This example asks at which strain along [110] under uniaxial stress the density of PbS (rock salt) equals 7.166 g/cm³, to within 0.006 g/cm³. We answer it by calculations in CP2K with PBE. Calculations are available only at the following settings: 0, +1.5, +3 and +4.5 %.

At 0 %, the first calculation gives 7.291 g/cm³.

The value so far is too high. Since stretching a crystal usually lowers its density, the next setting should lie on the side this indicates, so we try +1.5 %. It gives 7.249 g/cm³.

A straight line through the last two runs reaches the target at about +4.5 %. The nearest available setting is +4.5 %, which gives 7.168 g/cm³.

The search therefore ends after three runs, since the result is within the tolerance.